Here the question is which of 15 films that contain phosphorus gives an ionisation energy of 7.988 eV. A deviation of 0.100 eV is allowed. The ionisation energy is calculated candidate by candidate, using PBEsol in GPAW. We start from known values. Earlier calculations give the band gap of all candidates, listed here.

\begin{tabular}{lrrr}
\hline
candidate & crystal structure & film & band gap (eV) \\
\hline
Ca4SbPO(100) & I4mm & 9.1 Å & 0.3 \\
Si4PN3O2(110) & – & 9 Å, P at the surface & 1.9 \\
In3Sb2P(010) & Imm2 & 20.1 Å & 0.2 \\
In3AsP2(11-20) & P3m1 & 6.3 Å & 0.5 \\
NbPO5(100) & P4/nmm & 6.5 Å & 2.7 \\
GaP(110) & zinc blende & 17.3 Å & 1.0 \\
Zn2PI(11-20) & P3m1 & 6.0 Å & 2.1 \\
AlIn2P3(100) & I-4m2 & 6.1 Å & 0.4 \\
AlGa2P3(11-20) & P3m1 & 5.8 Å & 0.4 \\
Sr2PH(11-20) & P3m1 & 4.4 Å & 1.4 \\
Sb4AsPS4(010) & Cm & 3.9 Å & 1.3 \\
BP(10-10) & wurtzite & 13.8 Å & 0.4 \\
Al3Sb2P(100) & Imm2 & 4.2 Å & 1.6 \\
Ga3Sb2P(11-20) & P3m1 & 6.3 Å & 0.2 \\
InBAsP(100) & Pmn2\_1 & 3.7 Å & 1.3 \\
\hline
\end{tabular}

Earlier results for films that contain phosphorus show a trend. Those with a larger band gap mostly have a higher ionisation energy. This guides the choice. Zn2PI(11-20) is calculated first. The result is 5.592 eV. Too low. The next candidate needs a larger band gap. That is NbPO5(100), at 2.7 eV. Its result is 8.053 eV. The value lies within the tolerance. The crystal we wanted has been found.